## Finding the biaxial strain in the (001) plane that gives MoSiGe (I4mm) a chosen strain normal to the plane

Here we look for the biaxial strain in the (001) plane at which the strain normal to the plane of MoSiGe (I4mm) equals -0.625 %, within 0.100 %, based on LDA calculations in VASP. Runs are available only at the following settings: -3, -1.5, +1.5 and +3 %.

Starting at -3 %, the calculation gives 1.542 %. At this point the value is too high. We know that a crystal that is stretched in a plane usually gets thinner across it. Following that, the next choice is -1.5 %, and the result is 0.713 %. A straight line through the last two runs reaches the target at about +0.9 %. The nearest available setting is +1.5 %, which gives -0.603 %. This result is close enough to the target of -0.625 %, and the search stops after three runs.